This search looked among 11 crystals that contain beryllium for one with an effective hole mass of 0.38 mₑ, within 0.03 mₑ. Candidates were calculated one after another using LDA in VASP 6.6.1. For each candidate, the band gap from earlier calculations is given here.

| candidate | structure | band gap (eV) |
|---|---|---|
| Zn3BeCd4S8 | Pm | 1.5 |
| LiBeAs | P4/nmm | 0.9 |
| BeCd2Se3 | Cc | 1.3 |
| Be6TeSe5 | Cm | 2.1 |
| Zn3BeHg3S7 | R3m | 0.3 |
| BeTeO4 | I-4 | 2.6 |
| Be2SiSnN4 | Aem2 | 2.6 |
| Zn3BeCd4Se8 | Pm | 0.8 |
| Be3CdSe3S | R3m | 2.5 |
| Zn3Be2Te4Se | Imm2 | 1.5 |
| Zn3BeCd4Te8 | Pm | 1.0 |

Candidates were chosen using a trend seen in earlier results for crystals that contain beryllium, where a larger band gap mostly came with a larger effective hole mass.

Be2SiSnN4 was taken as the first candidate. Its effective hole mass was 0.93 mₑ. Since the value was too high, Be6TeSe5 was calculated next, as its band gap of 2.1 eV was smaller. The result was 0.34 mₑ. The value fell short of the target, so the search moved to a larger band gap, taking Be3CdSe3S (2.5 eV). It gave 0.47 mₑ. The search ended without a match. Based on the results obtained and the rule that guided the search, the wanted crystal was expected to have a band gap between 2.1 eV and 2.5 eV, but none of the untried candidates fell in that range. The closest result was that of Be6TeSe5, at 0.34 mₑ.